Goal: find which of 9 films that contain tellurium has an electron affinity of 3.513 eV, within 0.030 eV. We calculate the electron affinity one candidate at a time with PBE in GPAW.

Below is the band gap per candidate, as found in earlier calculations.

| candidate | crystal structure | film | band gap (eV) |
|---|---|---|---|
| ZnCd2Te3(100) | I-4m2 | 6.9 Å | 1.457 |
| Zn3Te2S(010) | Cm | 18.9 Å | 1.194 |
| NaAuTe(11-20) | P6_3/mmc | 4.7 Å | 0.536 |
| MgZnTe2(11-20) | P3m1 | 11.2 Å | 2.060 |
| BeCdHgTe3(11-20) | P3m1 | 4.5 Å | 1.944 |
| Be2Cd2TeS3(11-20) | P3m1 | 3.9 Å | 2.743 |
| MgTe(10-10) | wurtzite | 12.0 Å | 2.438 |
| Ge2SnTe3(11-20) | – | 13 Å, Sn at the surface | 0.186 |
| AuGe2SbTe5(11-20) | P3m1 | 4.2 Å | 0.296 |

Earlier work on films that contain tellurium suggests a rule of thumb: where the band gap is larger, the electron affinity is mostly smaller. We follow it here. First candidate: ZnCd2Te3(100), with an electron affinity of 3.777 eV. Too high, so we chose MgZnTe2(11-20), with a larger band gap of 2.060 eV. It gives 3.462 eV. Linear estimate: a band gap of about 1.962 eV. The nearest remaining candidate is BeCdHgTe3(11-20) at 1.944 eV, which gives 3.504 eV. This is the crystal we were looking for, found after three runs.